The search covers 15 crystals with the zinc-blende structure. The target is a lattice parameter a of 4.894 Å with a tolerance of 0.100 Å, and each candidate is calculated singly with LDA in VASP. The mean atomic mass of each candidate needs no new calculation. It is given in the table below.

```
candidate	mean atomic mass (u)
KI	83.0
CuI	95.2
NaCl	29.2
AgI	117.4
NaF	21.0
InAs	94.9
BN	12.4
AgO	61.9
CrN	33.0
SrMg	56.0
ZrCu	77.4
WP	107.4
YTl	146.6
CaO	28.0
InP	72.9
```

In crystals with the zinc-blende structure, the lattice parameter a has mostly increased with the mean atomic mass in earlier results. The search relies on this tendency when choosing candidates.

The search starts with ZrCu, which gives 5.688 Å.

The target lies below this value. The next crystal should have a lower mean atomic mass, and SrMg, at 56.0 u, is chosen. Its result is 7.612 Å.

Contrary to the expected trend, SrMg takes the value further from the target. This shows that the mean atomic mass is not the only factor. The search continues. Since the result is too high, a candidate with a lower mean atomic mass is chosen. BN has a mean atomic mass of 12.4 u and gives 3.583 Å.

A linear estimate from the last two results places the target near a mean atomic mass of 26.6 u. The closest remaining candidate is CaO, at 28.0 u. Its result is 5.127 Å.

Since the result is too high, a candidate with a lower mean atomic mass is chosen. NaF has a mean atomic mass of 21.0 u and gives 4.955 Å.

This is the crystal that was looked for. No further candidate needs to be examined.